The target is a mean nearest-neighbour distance of 2.0647 Å for Zr3HfO8 (P-42m), within 0.0020 Å. We calculate with PET-OMat-S in UPET to locate the biaxial strain in the (001) plane that gives it. Runs are available at -1, 0, +1 and +2 % and at no other setting.

At -1 %, the first calculation yields 2.0602 Å. With the value too low, the study turns to the side that the physics favours, because stretching a crystal usually moves its atoms apart. It runs 0 % and obtains 2.0699 Å. The search ends without a suitable setting. The target of 2.0647 Å lies between the results for -1 % and 0 %, which are neighbours, but neither falls within the tolerance. The closest is -1 %, with 2.0602 Å, and a straight line between the two results reaches the target at about -0.5 %.